## Searching films that contain niobium for a target electron affinity

We search 10 films that contain niobium for one with an electron affinity of 3.888 eV, within 0.080 eV. Each candidate is calculated in turn with PBEsol in SIESTA. Earlier calculations give the band gap for every candidate, as listed here.

| candidate | crystal structure | film | band gap (eV) |
|---|---|---|---|
| Nb2O5(010) | Pmmn | 19.5 Å | 0.89 |
| Na2TaNbO6(11-20) | R-3 | 5.5 Å | 3.37 |
| LiNbO3(11-20) | R3c | 10.3 Å | 3.04 |
| Li2TaNbO6(010) | Amm2 | 9.8 Å | 3.00 |
| Nb2SeCO2(100) | P2_1 | 16.3 Å | 0.62 |
| CsNbF6(11-20) | R-3 | 8.0 Å | 5.55 |
| LaNbO4(001) | I4_1/a | 14.7 Å | 3.76 |
| YNbO4(001) | P2/c | 7.9 Å | 3.49 |
| LaNbSi2O8(100) | I-4m2 | 6.9 Å | 2.53 |
| Li2NbSbO6(11-20) | R-3 | 10.3 Å | 2.11 |

Earlier results for films that contain niobium show that those with a larger band gap mostly have a smaller electron affinity. This guides the choice of candidates. The search begins with LaNbSi2O8(100). Its calculated electron affinity is 4.626 eV. The result is above the target. Next is YNbO4(001), with a larger band gap of 3.49 eV, which gives 3.574 eV. A linear estimate from the last two results places the target near a band gap of 3.20 eV. The closest remaining candidate is LiNbO3(11-20), with 3.04 eV. It gives 3.905 eV. This crystal is the one we were looking for.